Calculations with PBEsol in VASP 6.6.1 were used to determine the pressure for which LiBO2 (P2_1/c) reaches a density of 2.48 g/cm³, within 0.02 g/cm³. The available runs are restricted to 0, 2, 4 and 6 GPa, and intermediate settings were not computed.

The search began at 0 GPa, where the value is 2.23 g/cm³. It is known that pressure raises the density. As the value so far is too low, the search turned to 4 GPa, where the result was 2.47 g/cm³. With this the target of 2.48 g/cm³ is met within the tolerance, and the search is complete.